## A crystal with a set density among crystals that contain sulfur

Candidates: 10 crystals that contain sulfur. Wanted: a density of 5.3 g/cm³, tolerance 0.1 g/cm³. The density is computed candidate by candidate with PET-MAD-S 1.6 in UPET. Already available for all candidates: the mean atomic mass.

| candidate | structure | mean atomic mass (u) |
|---|---|---|
| Sn2Pb3Se3S2 | R-3m | 116 |
| Ga2Ag2SeS3 | C2 | 66 |
| TiW2SnS8 | C2/m | 66 |
| CdSbS2Br | C2/m | 76 |
| TlBiS2 | R-3m | 119 |
| CdHg2S3 | P3m1 | 102 |
| Zn3Te2S | C222 | 81 |
| Mg3ZnSe2S2 | Cmm2 | 45 |
| CdS | NiAs type | 72 |
| Ta2SnPbS4 | P-3m1 | 102 |

Known trend for crystals that contain sulfur: mean atomic mass and density mostly rise together. The choice of candidates follows this.

1. Candidate 1 is CdSbS2Br. The calculated density is 5.0 g/cm³.
2. The result is below the target. Zn3Te2S has a higher mean atomic mass (81 u) and is tried next. It gives 5.3 g/cm³.

This is the crystal that was looked for. The search ends here.